# Selecting a crystal by cohesive energy from crystals of four elements

Among 12 crystals of four elements, we look for one whose cohesive energy equals 5.173 eV/atom, within 0.080 eV/atom, calculating one candidate after another with AFQMC in the unnamed code with VASP 6.6.1. Before these calculations, we relax all crystal structures with r2SCAN.

For all candidates, the mean atomic mass is available beforehand, as listed below.

```json
[
  {"candidate": "Sr2SiGeN4", "structure": "I-4", "mean atomic mass (u)": 41.5},
  {"candidate": "ZnCdTeSe", "structure": "Pmm2", "mean atomic mass (u)": 96.1},
  {"candidate": "AgGeBO4", "structure": "I-4", "mean atomic mass (u)": 36.5},
  {"candidate": "InPSe2S2", "structure": "C2", "mean atomic mass (u)": 61.3},
  {"candidate": "AlInAsP", "structure": "P3m1", "mean atomic mass (u)": 61.9},
  {"candidate": "MgInAsSe", "structure": "R3m", "mean atomic mass (u)": 73.3},
  {"candidate": "CaBiAsO6", "structure": "P312", "mean atomic mass (u)": 46.7},
  {"candidate": "AlInBAs3", "structure": "Cm", "mean atomic mass (u)": 62.9},
  {"candidate": "ZnAlSbSe", "structure": "R3m", "mean atomic mass (u)": 73.3},
  {"candidate": "BeAl2SiN4", "structure": "I-42m", "mean atomic mass (u)": 18.4},
  {"candidate": "AuCSN", "structure": "R3m", "mean atomic mass (u)": 63.8},
  {"candidate": "AlInBP3", "structure": "Cm", "mean atomic mass (u)": 40.9}
]
```

Earlier results for crystals of four elements show that those with a higher mean atomic mass mostly have a lower cohesive energy. This guides the choice of the next candidate.

1. The search begins with CaBiAsO6. Its cohesive energy comes out at 4.341 eV/atom.
2. The result lies below the target. We move to a lower mean atomic mass and take BeAl2SiN4 (18.4 u), which yields 5.815 eV/atom.
3. From a straight line through the two latest points, the target lies at a mean atomic mass of about 30.7 u. Among the rest, AgGeBO4 with 36.5 u is closest. It returns 5.170 eV/atom.

This crystal is the one the search looks for, so the search ends here.